This search covers 10 crystals with the half-Heusler structure. The goal is an elastic constant C11 of 346 GPa within 7 GPa, and we calculate candidates one at a time using SevenNet-l3i5 in SevenNet.

Below is the mean nearest-neighbour distance of each candidate, as found in earlier calculations.

| candidate | mean nearest-neighbour distance (Å) |
|---|---|
| VNiAs | 2.444 |
| HfPtSi | 2.641 |
| ThPtSn | 2.954 |
| NiRuSi | 2.370 |
| NiPtSi | 2.397 |
| ZnCuAs | 2.558 |
| MnPtSi | 2.548 |
| ThNiSn | 2.845 |
| PtIrSi | 2.468 |
| ThPdSn | 2.947 |

Past results for crystals with the half-Heusler structure point the way: a larger mean nearest-neighbour distance has mostly come with a lower elastic constant C11, and the choice follows from that. Our first calculation is for ZnCuAs and gives 74 GPa. Too low a value calls for a smaller mean nearest-neighbour distance. The candidate NiRuSi, with 2.370 Å, is calculated next and gives 346 GPa. This crystal meets the requirement, which finishes the search after two runs.